The task is to find, among 11 crystals of space group Pc that contain sulfur, one with a density of 2.61 g/cm³, within 0.09 g/cm³. Candidates are calculated one after another with r2SCAN in VASP 6.6.1.

We already have the mean atomic mass for each crystal, as follows.

```
candidate     mean atomic mass (u)
ZnAg2SiS4                       55
ZnAg2SiSO3                      49
HfTiS4                          59
ZnCd2HgS4                       77
SnSeS                           77
Li2MgSnS4                       36
CdCu2SnSe2S2                    73
Li2MgSnSe3S                     53
Li2ZnSnS4                       41
ZrSnS4                          56
Ga2Cu2Te3S                      85
```

Earlier results for crystals of space group Pc that contain sulfur show that those with a higher mean atomic mass mostly have a higher density, and we use this to guide the choice. The search begins with SnSeS, for which the density is 4.13 g/cm³. The result lies above the target, so we pick Li2MgSnSe3S, whose mean atomic mass of 53 u is lower. Its result is 3.55 g/cm³. Because the last result is too high, the next choice is Li2MgSnS4, a crystal with a lower mean atomic mass (36 u). It gives 2.66 g/cm³. That is within the tolerance, so the search ends with this crystal.